Tuning the band gap of SiGe3 (R3m) by thickness of a hydrogen-capped film with (11-20) faces

Problem: find the thickness of a hydrogen-capped film with (11-20) faces for which the band gap of SiGe3 (R3m) equals 0.82 eV within a tolerance of 0.02 eV. Calculations use LDA in GPAW. Consider only 5.9, 7.9, 9.8 and 11.8 Å, since runs at any other setting are not possible here.

We begin at 7.9 Å and obtain 1.10 eV.
Too high. To learn which way to move, a second run follows at 5.9 Å, giving 1.33 eV.
Since the step increased the distance to the target, the next setting is 9.8 Å, on the opposite side. It yields 0.87 eV.
The last step went the right way but not far enough. The next run is at 11.8 Å, further on, and gives 0.82 eV.
The result is within the tolerance of the target value, so no further run is needed. The search took four runs.